# Finding the biaxial strain in the (001) plane that gives TiTaRe2 (P2/m) the wanted Fermi velocity

We're searching for the biaxial strain in the (001) plane that gives TiTaRe2 (P2/m) a Fermi velocity of 5.373 ×10⁵ m/s, plus or minus 0.010 ×10⁵ m/s, by running PBE in VASP 6.6.1 at several settings. The set of possible runs is limited to -1.5, -1, -0.5 and 0 %.

Our first setting is 0 %, and it gives 5.204 ×10⁵ m/s. So the opening run was at the edge of the range, and it gave too low a value. There is no room to go further out, which means every remaining candidate is on one side. We take -0.5 % next and get 5.284 ×10⁵ m/s.

Using a straight line through the two latest runs, we'd expect the target at about -1.06 %. We run the nearest setting, -1 %, and get 5.371 ×10⁵ m/s. This is close enough to the target of 5.373 ×10⁵ m/s, and we can stop.

To keep track, the table below lists every run so far in the order it was carried out.

| strain (%) | mean Fermi velocity (×10⁵ m/s) |
|---|---|
| 0 | 5.204 |
| -0.5 | 5.284 |
| -1 | 5.371 |